To find which of 8 crystals of space group P4/mmm reaches a transverse speed of sound of 1.53 km/s, to within 0.10 km/s, the candidates go through optPBE-vdW calculations in VASP 6.6.1 one at a time. We already have the mean atomic mass of each crystal, as listed here.

```
candidate  mean atomic mass (u)
MnGa2                        65
SrAgO2                       57
InCu2Au                     110
MnIn2                        95
InAuPd2                     131
MnAl2                        36
InNi2Au                     107
TiVN2                        32
```

The search is guided by earlier results for crystals of space group P4/mmm, in which a higher mean atomic mass usually came with a lower transverse speed of sound.

The search starts with MnAl2, whose transverse speed of sound turns out to be 4.36 km/s.

The result lies above the target. We move to a crystal with a higher mean atomic mass, InCu2Au (110 u), and get 1.54 km/s.

This crystal meets the target, and the search stops here.